The aim is to find the biaxial strain in the (0001) plane at which the volume per atom of GaN (wurtzite) equals 11.579 Å³ to within 0.020 Å³. I use PBEsol+D3 calculations carried out with GPAW 26.7.0. I could only run calculations at -2.25, -1.5, -0.75 and 0 %, so the answer is restricted to these settings.

I start at 0 % and obtain 11.696 Å³. At this point my result was too high. It is known that stretching a crystal usually gives it more volume, so the next setting I chose was -1.5 %, and it yielded 11.451 Å³.

Following a straight line through the last two runs, the target should lie near -0.72 %. The nearest available setting, -0.75 %, gives 11.573 Å³. This matches the target of 11.579 Å³ within the tolerance, so I stopped the search after three runs.